This search looked for the biaxial strain in the (001) plane that brought the volume per atom of FePt (P4/mmm) to 13.38 Å³, within 0.01 Å³, using MEAM calculations in LAMMPS. The settings open to the runs were limited to -0.8, 0, +0.8 and +1.6 %.

The starting point was 0 %, where the value came out as 13.34 Å³.

The value so far was too low. Since stretching a crystal usually gives it more volume, the next run used +0.8 %, which gave 13.37 Å³.

The result matched the target of 13.38 Å³ within the tolerance, and no further runs were made.